Using VASP 6.6.1 with r2SCAN, we search for the pressure at which the onset of strong absorption of Ge3PbTe4 (R3m) equals 1.05 eV to within 0.01 eV. Calculations can be run only at the settings 0, 1, 2 and 3 GPa.

Our starting point is 2 GPa. There the result is 1.10 eV. The result exceeds the target, and we do not yet know which way to go. So we try 1 GPa, where the value is 1.14 eV. If we draw a straight line through the last two results, it meets the target near 3.3 GPa. We therefore run at 3 GPa, the closest available setting, and obtain 1.05 eV. With this, the target of 1.05 eV is met within the tolerance, and we stop.